Finding the pressure for a set volume per atom in Al12W (Im-3)

This entry finds the pressure at which the volume per atom of Al12W (Im-3) reaches 15.97 Å³, within 0.07 Å³. Calculations with PBEsol in the unnamed code supply each value. Runs are possible at 0, 1.5, 3 and 10 GPa only.

Starting at 1.5 GPa, the calculation gives 16.23 Å³. So far the result is too high, and pressure lowers the volume per atom. The next run therefore uses 10 GPa and yields 15.13 Å³. A straight line through the two latest results meets the target near 3.5 GPa. The closest available setting is 3 GPa, which gives 16.01 Å³. This meets the target of 15.97 Å³ within the tolerance, so no further run follows.